Using PBEsol in CP2K, we determine the pressure at which SrO (rock salt) attains a band gap of 3.087 eV, to within 0.006 eV. We compute this quantity only at 0, 3, 6 and 12 GPa.

Starting at 0 GPa, we obtain a value of 3.137 eV. The search starts at one end of the range, where the value turns out too high. The remaining settings all lie on one side, and the run with 3 GPa returns 3.111 eV. A straight line through the last two runs reaches the target at about 5.8 GPa. The nearest available setting, 6 GPa, gives 3.085 eV. This run satisfies the tolerance and completes the search.